### Which pressure gives the wanted band gap for KLiSe (P4/nmm)

This search looks for the pressure that gives KLiSe (P4/nmm) a band gap of 3.052 eV. The tolerance is 0.030 eV. Each run uses PBEsol in FLEUR MaX-R8.1. Only 0, 1.5, 3 and 4.5 GPa can be used. Other settings are not available for runs.

The opening run uses 0 GPa. It yields 2.581 eV.
The first run used the setting at one end of the range. Its value was too low. Only settings on one side remain. The next run uses 3 GPa. It gives 2.960 eV.
The last step went the right way. It did not go far enough. The next run is at 4.5 GPa. It gives 3.116 eV.
The search ends without a match. The results for 3 GPa and 4.5 GPa bracket 3.052 eV. No setting lies between them. Neither is close enough. The best is 4.5 GPa, which gives 3.116 eV. A line through both results crosses the target near 3.9 GPa.

The following table gathers every run from the text. Each appears in the order it was made.

```
pressure (GPa)  band gap (eV)
0                       2.581
3                       2.960
4.5                     3.116
```